Which of these 9 crystals that contain scandium has a volume per atom of 11.02 Å³, within 0.20 Å³? We find out by calculating one candidate after another with MACE-MPA-0 in MACE 0.3.16. The table lists the known mean atomic mass of each candidate.

```
candidate           mean atomic mass (u)
La2ScInO6 (Fm-3m)                     53
LaSc3O6 (P3m1)                        37
YScAl2O6 (R32)                        28
Sc6InSnC2 (Fm-3m)                     53
LuScAl2O6 (I-42m)                     37
LaSc2AlO6 (Pmn2_1)                    35
Sc4GaN5 (I4/m)                        32
Sr2ScSbO6 (I4/m)                      44
ScZnAuO4 (R3m)                        53
```

Among crystals that contain scandium, a higher mean atomic mass has mostly gone with a larger volume per atom in earlier results, so the search uses that. We start with Sc6InSnC2, which gives 18.58 Å³. Too high, so we go to a lower mean atomic mass: YScAl2O6 (28 u), which gives 10.03 Å³. A straight line through the last two results puts the target at a mean atomic mass of about 31 u. Of the candidates left, Sc4GaN5 comes nearest, at 32 u, and gives 11.12 Å³. That matches the target of 11.02 Å³, so this crystal is the one, found after three runs.